For In2TeSe (single layer), the share of Te replaced by S is varied until the band gap comes to 2.15 eV within 0.02 eV. Method: HSE06@PBE, program: GPAW 26.7.0. Prior to these calculations, all structures had been relaxed with PBE. Calculations can be carried out at 0, 33.3, 66.7 and 100 % and at no other settings.

Run 1, at 33.3 %: 1.99 eV. Below target. To learn the direction, 100 % is tried next: 2.20 eV. The results at 33.3 % and 100 % bracket the target. 66.7 %, between them, gives 2.15 eV. This meets the target of 2.15 eV within the tolerance. No further runs were made.